Of 9 point defects in crystals that contain nitrogen, one is sought whose substitution energy comes to 0.9 eV, within 0.1 eV. Each candidate is calculated in turn with r2SCAN+rVV10 in the unnamed code. The table gives the change in volume per atom of the candidates, known from earlier calculations.

```
candidate   crystal structure                      defect  change in volume (%)
YGa2N3                   P3m1  Mn-doped, cell of 24 atoms                 0.280
SiN2                     Pa-3  Sn-doped, cell of 48 atoms                 2.924
Sc4InN3              P6_3/mmc  Zr-doped, cell of 48 atoms                 0.144
NbMoN2                  P-6m2   W-doped, cell of 36 atoms                 0.052
Y2CN2O2              P6_3/mmc  Si-doped, cell of 42 atoms                 1.787
Sc2InN3                 P-3m1   O-doped, cell of 24 atoms                -0.246
Zn2GaNO2               Cmc2_1  Ge-doped, cell of 36 atoms                 0.748
ZnGeN2                   P3m1  Sb-doped, cell of 36 atoms                 2.610
Sc3Ga2InN6                 Cm   C-doped, cell of 24 atoms                 1.071
```

Earlier results for point defects in crystals that contain nitrogen show that those with a larger change in volume per atom mostly have a higher substitution energy. This guides the choice among the candidates. The search starts with W-doped NbMoN2, which gives 0.4 eV. The value is too low. With a larger change in volume per atom of 0.280 %, Mn-doped YGa2N3 is next and gives 0.9 eV. The result lies within the tolerance, so this crystal is the one sought. The search took two runs.